## Controlling the strain normal to the plane of ZnCoAsBr (R3m) with the biaxial strain in the (0001) plane: a worked exercise

The task is to find the biaxial strain in the (0001) plane that brings the strain normal to the plane of ZnCoAsBr (R3m) to −0.702 %, within 0.100 %. Each run is a calculation with PET-MAD-S 1.6 in UPET. Runs are possible only at the settings -2.4, -1.2, +1.2 and +2.4 %.

A first calculation at +2.4 % yields −1.618 %. Physics helps here: a crystal that is stretched in a plane usually gets thinner across it. The current value is too low. So we move to −1.2 %. Its result is 0.635 %. A linear estimate from the last two runs gives about +0.9 %. The nearest setting we can use is +1.2 %. There the value is −0.757 %. The result agrees with the target −0.702 % within the tolerance. We stop after three runs.